### Band gap of Sb2Te3 (single layer) as a function of biaxial strain in its plane

The biaxial strain in its plane required for Sb2Te3 (single layer) to have a band gap of 0.574 eV, within a tolerance of 0.007 eV, is found through a series of PBE calculations in VASP 6.6.1. Runs can be carried out at -0.5, 0, +0.5 and +1 %, and at no other setting.

The first run, at 0 %, gives 0.669 eV. The result lies above the target. Since one run alone does not indicate the direction, a second run follows at +1 %, giving 0.577 eV. The result therefore matches the target of 0.574 eV within the tolerance, and no further runs are needed.